# Tuning the volume per atom of HgCdSe2 (Pmn2_1) through the share of Hg replaced by Zn

The aim of this part of the work was to locate the share of Hg replaced by Zn for which the volume per atom of HgCdSe2 (Pmn2_1) equals 28.25 Å³ within a tolerance of 0.20 Å³. The calculations were carried out with PET-MAD-S 1.6 in UPET. Since runs are possible only at 0, 25, 50, 75 and 100 %, the answer is restricted to these values.

We began at 75 %, where the calculation yields 26.48 Å³. The result lies below the target. Because one run alone does not indicate the direction of change, we carried out a second calculation at 100 %, which yields 25.59 Å³. From a linear estimate through the previous two runs, the target should lie at about 25 %. The closest setting that can be used is 25 %, and it gives 28.34 Å³. This is close enough to the target of 28.25 Å³ to fall within the tolerance, which ended the search.